IrO2 (rutile): finding the biaxial strain in the (001) plane that gives a chosen density

This section determines the biaxial strain in the (001) plane at which IrO2 (rutile) attains a density of 11.859 g/cm³, with a tolerance of 0.020 g/cm³. All runs use LDA in SIESTA 5.4.2. Only the settings 0, +0.8, +1.6 and +2.4 % can be computed.

The search starts at 0 %, where the value is 12.058 g/cm³. The current value is too high. Since stretching a crystal usually lowers its density, the setting should move accordingly. The next run uses +1.6 %. Its value is 11.809 g/cm³. The results at 0 % and +1.6 % bracket the target. A run at +0.8 %, which lies between them, yields 11.932 g/cm³. Between the neighbouring settings +0.8 % and +1.6 %, the result passes the target of 11.859 g/cm³. Neither setting comes within the tolerance. The closest value belongs to +1.6 % and is 11.809 g/cm³. An estimate by straight-line interpolation gives about +1.27 % for the target.

For reference, the next table records every run in this section. The rows follow the order in which the runs were made.

| strain (%) | density (g/cm³) |
|---|---|
| 0 | 12.058 |
| 1.6 | 11.809 |
| 0.8 | 11.932 |